Effective electron mass screening of crystals of three elements against a target value

The aim is to find which of 11 crystals of three elements has an effective electron mass of 0.135 mₑ, to within 0.030 mₑ. The effective electron mass is calculated for one candidate at a time with WC in GPAW 26.7.0. Structural relaxation was carried out separately, with HSE06, before the present calculations were run. Earlier calculations give the following values of band gap for the candidates.

```
candidate  structure  band gap (eV)
CsIBr2          R-3m          1.935
SrAg2S2     I4_1/amd          2.039
CdTiO3        I4/mcm          1.720
NbGaO4          P2/c          3.120
Cd6SeS5        P-62m          0.330
BaGa2O4       P6_322          3.128
Ca6SeS5        P-62m          2.398
MgZn2P2        P-3m1          0.445
ZnBeTe2        I-42d          2.052
TiZnO3        I4/mcm          1.574
Hf3Si3N8          C2          1.770
```

For crystals of three elements, previous results indicate that the effective electron mass is mostly larger where the band gap is larger, and the search makes use of this.

1. Starting with TiZnO3 gives an effective electron mass of 0.301 mₑ.
2. The result lies above the target. The next choice, MgZn2P2, has a smaller band gap of 0.445 eV and gives 0.204 mₑ.
3. This is too high, so a crystal with a smaller band gap comes next: Cd6SeS5, whose band gap is 0.330 eV. It gives 0.083 mₑ.

On the basis of the search rule and the values obtained, the required band gap lies between 0.330 eV and 0.445 eV. None of the candidates not yet calculated has a band gap in this interval, and the search therefore stops here. The nearest value obtained was 0.083 mₑ, for Cd6SeS5.